## Screening crystals of space group Immm for a specified density

This section searches 11 crystals of space group Immm for a density of 3.971 g/cm³, with a tolerance of 0.200 g/cm³. We compute the density of one candidate after another with PBE in VASP. The table below gives the known mean atomic mass of each candidate.

| candidate | mean atomic mass (u) |
|---|---|
| Hf2TiS6 | 66 |
| TiRu3 | 88 |
| Ta4Al8Cu3Pt | 83 |
| HgPb2Se3 | 142 |
| ScSbTe3 | 110 |
| Zr3Ti4N7 | 40 |
| Ge2SnSe3 | 83 |
| Sc3SN2 | 32 |
| Hf3TiO8 | 59 |
| YZrB4 | 37 |
| ZrTa4C5 | 88 |

For crystals of space group Immm, previous results indicate that mean atomic mass and density mostly rise together, so that a higher mean atomic mass points to a higher density. This serves as a guide in the search. A first calculation, for Ta4Al8Cu3Pt, returns 8.742 g/cm³. Too high a value calls for a lower mean atomic mass. With 37 u, YZrB4 fits, and its calculation yields 5.561 g/cm³. We are above the target and move to Sc3SN2, whose mean atomic mass of 32 u is lower. This gives 3.969 g/cm³. The result meets the target of 3.971 g/cm³, so this crystal is the one sought.